Among 11 crystals of space group I4/mmm that contain oxygen, a crystal with a net spin moment per atom of 0.392 μB, within 0.040 μB, is sought. Candidates are calculated one after another with PBE, using the unnamed code.

Values of the volume per atom from earlier calculations are available for all candidates and are collected below.

| candidate | volume per atom (Å³) |
|---|---|
| Ba2MnMoO6 | 13.8 |
| K2NiO2 | 20.7 |
| Nd2CoO4 | 12.7 |
| Tl2FePb2O6 | 15.3 |
| Nd2ZnO4 | 13.4 |
| Nd2FeO4 | 13.0 |
| Nd2MnO4 | 13.8 |
| Rb2NiO2 | 23.7 |
| VO2 | 23.7 |
| Mn2Bi2Se2O3 | 17.4 |
| Ba3V2O7 | 14.0 |

Among crystals of space group I4/mmm that contain oxygen, earlier results indicate that a larger volume per atom mostly goes with a smaller net spin moment per atom. The search uses this as a guide.

Beginning with Nd2FeO4, the calculation yields a net spin moment per atom of 1.363 μB. To bring the result down, a candidate with a larger volume per atom is needed. The next calculation is for Rb2NiO2, with a volume per atom of 23.7 Å³, and gives 0.400 μB. The result matches the target of 0.392 μB within the tolerance, so this crystal is the one sought, found after two runs.